# Search over biaxial strain in the (110) plane for a wanted maximum zone-centre phonon frequency without LO shift of AlBN2 (P-4m2)

This search looked for the biaxial strain in the (110) plane that brought the maximum zone-centre phonon frequency without LO shift of AlBN2 (P-4m2) to 1090 cm⁻¹, with a tolerance of 3 cm⁻¹, using PBEsol in VASP. Runs were possible only at the following settings: -3, -1.5, 0, +1.5 and +3 %.

The search began at 0 %, which gave 1063 cm⁻¹. As the value fell short of the target and one run could not show the direction, a second run was made at -1.5 %. It returned 1076 cm⁻¹.

The last two runs, joined by a straight line, pointed to about -3.1 %. At -3 %, the closest available setting, the result was 1088 cm⁻¹. This was within the tolerance of the target, and the search ended after three runs.

For reference, the runs described above are listed below in the order in which they were made.

| strain (%) | max. phonon at Γ, no LO shift (cm⁻¹) |
|---|---|
| 0 | 1063 |
| -1.5 | 1076 |
| -3 | 1088 |